The search covers 9 crystals of space group R-3m, with a target volume per atom of 11.24 Å³ and a tolerance of 0.50 Å³. Calculations are made with PBEsol in VASP 6.6.1, one candidate at a time. Each candidate is listed below together with its known mean atomic mass.

```
candidate,mean atomic mass (u)
Zr2Nb2CN3,52.8
V2CoRuSi2,53.0
PbSnS2,97.5
LiBi,108.0
Co4SiGe,56.1
TiTaSi2,71.2
MgPbS2,73.9
LaMg2Pd9,95.4
Sn2SeS,87.1
```

For crystals of space group R-3m, earlier calculations indicate that the volume per atom is mostly larger where the mean atomic mass is higher. Candidates are selected with this in mind.

LaMg2Pd9 is calculated first, giving 17.21 Å³. The result is too high. TiTaSi2, whose mean atomic mass is lower at 71.2 u, follows and gives 16.26 Å³. This is too high, so a crystal with a lower mean atomic mass is taken next: Zr2Nb2CN3, with 52.8 u. It gives 11.35 Å³. The search among the crystals ends here, since this one fulfils the condition.